At which pressure does the band gap of Mg2TiGeO6 (R3) come to 3.409 eV, within 0.020 eV? This was determined from PBEsol calculations in VASP 6.6.1. Only the settings 0, 5, 10, 15 and 20 GPa are accessible in the present set of runs.

Our initial setting of 5 GPa gives 3.340 eV. A second run at 0 GPa, made because the first value was too low and the direction not yet known, yields 3.251 eV. From a straight line through the two most recent points, the target lies at roughly 8.9 GPa. At 10 GPa, the closest setting available, we obtain 3.421 eV. The result agrees with the target of 3.409 eV within the tolerance, so the search stopped here.